# Setting the band gap of Si3Ge3N8 (Cc) through the biaxial strain in the (100) plane

Take Si3Ge3N8 (Cc). We change its biaxial strain in the (100) plane until the band gap is 5.248 eV, within 0.005 eV. The calculations are GLLB-SC, done in GPAW 26.7.0. The geometries were fixed in advance. They had been relaxed with PBEsol. Nothing between the listed points is computed. The available settings are -1.5, -1, -0.5 and 0 %.

Start with -0.5 %. The value comes out at 5.293 eV.
We are above the target. To learn which way to move, we run at 0 %. The result is 5.246 eV.
That is close enough to the target. The search took two runs.
For exactly 5.248 eV, interpolation between the runs points to about -0.021 %.